### Crystals that contain sulfur screened by electron–phonon coupling constant

Among 12 crystals that contain sulfur, one with an electron–phonon coupling constant of 0.179, within 0.020, was sought. Each candidate was calculated in turn with r2SCAN in the unnamed plane-wave code. Earlier calculations had already given the Drude plasma energy for every candidate, as shown in the following table.

| candidate | Drude plasma energy (eV) |
|---|---|
| Sc2SeS (R-3m) | 3.82 |
| YS (rock salt) | 6.89 |
| VS (WC type) | 4.60 |
| Sc2AsS (R-3m) | 4.96 |
| NbS (WC type) | 6.13 |
| ZrS (NiAs type) | 3.71 |
| LaS (rock salt) | 5.82 |
| Hf2S (P6_3/mmc) | 2.97 |
| La3Sb2S (P-3m1) | 2.86 |
| ScS (rock salt) | 6.68 |
| Zr2S (P6_3/mmc) | 2.73 |
| Sc2GeS (R-3m) | 2.85 |

The choice of the next candidate was guided by earlier results for crystals that contain sulfur: in these, a higher Drude plasma energy was mostly found together with a larger electron–phonon coupling constant.

The first candidate was Sc2SeS, with an electron–phonon coupling constant of 0.509. Being too high, this pointed to a crystal with a lower Drude plasma energy. The choice was Sc2GeS, with 2.85 eV, and it gave 0.173. The value was within the tolerance, so this crystal was taken as the result of the search.